One of 10 crystals that contain arsenic is to be identified whose minimum direct gap comes to 3.810 eV, within 0.060 eV. The candidates are calculated in turn with PBEsol in VASP. The following table lists the candidates together with their formation energy, taken from earlier calculations.

| candidate | formation energy (eV/atom) |
|---|---|
| Al4SbAs2P (I-4) | -0.36 |
| GaInAsP (Pmn2_1) | -0.26 |
| Al5As2P3 (Cm) | -0.51 |
| Al7As3P4 (R3m) | -0.51 |
| AlGaIn2As4 (I-4) | -0.28 |
| NaLaMg4As4 (P2/m) | -0.83 |
| AlAsS4 (I-4) | -0.41 |
| Al7Sb6As (R3m) | -0.14 |
| LiInAsCl (R3m) | -0.85 |
| BaHfAs2O8 (P-3m1) | -2.27 |

Earlier results for crystals that contain arsenic show that those with a higher formation energy mostly have a smaller minimum direct gap. This guides the choice of the next candidate.

The search begins with AlGaIn2As4. Its minimum direct gap is 0.354 eV. Since the value is too low, the search moves to a lower formation energy and takes BaHfAs2O8 (-2.27 eV/atom), which yields 3.803 eV. The crystal sought has thereby been found, after two runs in total.